### Pressure as a means to set the mean nearest-neighbour distance of Fe3SO6 (R3)

For Fe3SO6 (R3), the mean nearest-neighbour distance is to reach 1.764 Å, within 0.001 Å. The pressure needed for this is found with r2SCAN calculations in VASP. Runs are available only at 0, 5, 10 and 15 GPa.

The first setting is 0 GPa. It gives 1.754 Å.

The opening run used the extreme setting at one end. Its result was too low. So the search moves inward to 10 GPa. This gives 1.758 Å.

The value moved toward the target but did not reach it. So the next run is at 15 GPa, further along. It gives 1.764 Å.

This meets the target of 1.764 Å within the tolerance. The search is complete.

The table that follows summarises the runs. Their order is the order of calculation.

| pressure (GPa) | mean nearest-neighbour distance (Å) |
|---|---|
| 0 | 1.754 |
| 10 | 1.758 |
| 15 | 1.764 |